We looked for the biaxial strain in the (0001) plane at which the volume per atom of SiSn (P-6m2) comes to 27.5 Å³, give or take 0.1 Å³. All runs were done with r2SCAN in VASP 6.6.1. We only have calculations at 0, +0.75, +1.5 and +2.25 %, so those are the settings to choose from.

A first calculation at 0 % comes out at 27.1 Å³. The value so far is too low. Since stretching a crystal usually gives it more volume, the next setting to try is +1.5 %, which gives 27.8 Å³. The last two points, joined by a straight line, hit the target at about +0.86 %. At +0.75 %, the nearest setting on offer, the result is 27.5 Å³. That is within the tolerance, so the search stops here.